### Screening films that contain oxygen by ionisation energy

The question is which of the 10 films that contain oxygen reaches an ionisation energy of 1.779 eV within 0.200 eV. Each candidate gets its own calculation with HSE06 in VASP 6.6.1. The band gap of each candidate is known from earlier calculations. The table lists it.

```json
[
  {"candidate": "SiGeN2O(010)", "crystal structure": "Cc", "film": "11.3 Å", "band gap (eV)": 3.970},
  {"candidate": "LiInSi2O6(001)", "crystal structure": "C2/c", "film": "5.1 Å", "band gap (eV)": 2.928},
  {"candidate": "NbAlO4(010)", "crystal structure": "P2_12_12", "film": "9.9 Å", "band gap (eV)": 3.971},
  {"candidate": "SiO2(100)", "crystal structure": "rutile", "film": "8.4 Å", "band gap (eV)": 6.831},
  {"candidate": "SnO2(101)", "crystal structure": "rutile", "film": "8.0 Å", "band gap (eV)": 2.246},
  {"candidate": "Sr3SiO(001)", "crystal structure": "Pnma", "film": "14.1 Å", "band gap (eV)": 0.406},
  {"candidate": "Mn2As2O7(110)", "crystal structure": "C2/m", "film": "15.7 Å", "band gap (eV)": 3.103},
  {"candidate": "MgGeO3(10-11)", "crystal structure": "R-3", "film": "16.4 Å", "band gap (eV)": 4.332},
  {"candidate": "CuScO2(11-20)", "crystal structure": "R-3m", "film": "9.6 Å", "band gap (eV)": 3.617},
  {"candidate": "Li2O(001)", "crystal structure": "Pnma", "film": "5.8 Å", "band gap (eV)": 3.588}
]
```

Earlier results for films that contain oxygen show that a larger band gap mostly goes with a higher ionisation energy. This guides the choice among the candidates.

1. First comes SiO2(100), with an ionisation energy of 10.030 eV.
2. The result is above the target, so a crystal with a smaller band gap comes next. This is Sr3SiO(001), with 0.406 eV. Its result is 1.880 eV.

This crystal meets the target of 1.779 eV. The search stops here.